Searching films with (100) faces for a chosen net spin moment per atom

Which of these 8 films with (100) faces reaches a net spin moment per atom of 0.840 μB? A miss of up to 0.030 μB is allowed. We compute the net spin moment per atom of one candidate after another, using r2SCAN in the unnamed plane-wave code. Earlier calculations give the density of states near the Fermi level of each candidate. They are listed below.

```
candidate	crystal structure	film	DOS within 0.2 eV of the Fermi level (states/eV per atom)
VNi4Si2Ge(100)	–	9 Å, V at the surface	0.44
Al4Co2Cu3(100)	–	9 Å, Co at the surface	0.38
Ta5V3Pd(100)	–	10 Å, V at the surface	1.10
Zr2TiVSi4(100)	–	8 Å, V at the surface	0.49
Y5Mn5Al3As2(100)	–	10 Å, As at the surface	0.63
TiTa3NbC5(100)	–	9 Å, Ti at the surface	0.28
AlCo3Cu5(100)	–	8 Å, Co at the surface	0.52
TiNbO4(100)	I-4m2	5.9 Å	0.18
```

In films with (100) faces, density of states near the Fermi level and net spin moment per atom mostly move together. Those with a higher density of states near the Fermi level tend to have a larger net spin moment per atom. We choose with this in mind.

First up is Y5Mn5Al3As2(100), with a result of 1.198 μB. A lower density of states near the Fermi level should bring the value down. So we try Al4Co2Cu3(100), at 0.38 states/eV per atom. The result is 0.258 μB. Drawing a straight line through the last two results suggests a density of states near the Fermi level of about 0.53 states/eV per atom. Next is AlCo3Cu5(100), which comes nearest with 0.52 states/eV per atom. It returns 0.643 μB. After three runs, the search stops without finding the crystal. The results and the guiding rule point to a density of states near the Fermi level between 0.52 states/eV per atom and 0.63 states/eV per atom. No candidate left untried lies in that interval. The nearest was AlCo3Cu5(100), with 0.643 μB.